Target: a volume per atom of 19.486 Å³ for GaInAsN (Pm), within 0.009 Å³. Calculations with PET-OMat-S in UPET 0.3.1 search over strain along [010] under uniaxial stress. Runs can be made at -1, -0.5, 0, +0.5 and +1 % and at no other settings.

A first calculation at +0.5 % yields 19.435 Å³. So far the result is too low, and stretching a crystal usually gives it more volume. The search therefore moves to +1 %: 19.480 Å³. This is within tolerance of the target, 19.486 Å³, and the search ends after two runs.